Y2SO2 (P-3m1): the biaxial strain in the (11-20) plane is sought at which the minimum direct gap equals 3.252 eV within 0.010 eV. Runs use PBE in VASP 6.6.1. The available settings are limited to -1, 0, +1 and +2 %.

Run 1 at +2 % yields 3.143 eV.

The first run used the setting at one end of the range, and its value came out too low. That leaves only the settings on one side, so +1 % is tried next. It gives 3.254 eV.

The result lies within tolerance. Total: two runs.